The task: find the strain along [001] under uniaxial stress at which MgAu (CsCl type) has a volume per atom of 19.063 Å³, within 0.004 Å³. We calculate with EAM in LAMMPS 22 Jul 2025. Runs are available at 0, +1.2, +2.4 and +3.6 % and at no other setting, so the answer must be one of these.

Our first setting is +3.6 %. It gives 19.004 Å³. Our first choice is the setting at one end of the range, and the result is too low. Only one side is left to search. We continue with +2.4 %, which gives 19.035 Å³. The last two runs, joined by a straight line, put the target at about +1.3 %. We take +1.2 % as the nearest setting and find 19.062 Å³. We are now within the tolerance, so no further run is needed. The search takes three runs in total.

For reference, the table sets out all the runs so far, from first to last.

```
strain (%)	volume per atom (Å³)
3.6	19.004
2.4	19.035
1.2	19.062
```